For YCu (CsCl type), the thickness of a film with (110) faces is varied until the calculated density of states near the Fermi level equals 0.83 states/eV per atom within 0.02 states/eV per atom. All runs use LDA in FLEUR. All structures had first been relaxed using PBEsol, and these calculations start from the relaxed geometries. Calculations are available only at the settings 4.8, 7.3, 9.7 and 12.1 Å.

A first calculation at 12.1 Å gives a value of 0.74 states/eV per atom. The result of the first run, made at an end of the range, is too low. Only settings on one side are left, and 7.3 Å comes next, giving 0.87 states/eV per atom. The target lies between the results at 7.3 Å and 12.1 Å, so the next run is made at 9.7 Å, between the two. It gives 0.83 states/eV per atom. The result falls within the tolerance, which ends the search after three runs.